Here's a search for the share of N replaced by P at which BN (wurtzite) has a lattice parameter c of 4.183 Å (tolerance 0.050 Å). All runs are PBEsol, done in the unnamed code. Keep in mind that runs are only possible at 0, 16.7, 66.7, 83.3 and 100 %, so the answer has to be one of those settings.

The first setting tried is 66.7 %, which gives 4.911 Å.

Too high. With only one point it isn't clear which way to move, so I tried 16.7 % next and got 4.411 Å.

Right direction, not enough distance. Going further to 0 % gives 4.203 Å.

That sits within the tolerance of the target, so no further runs are needed. Total: three runs.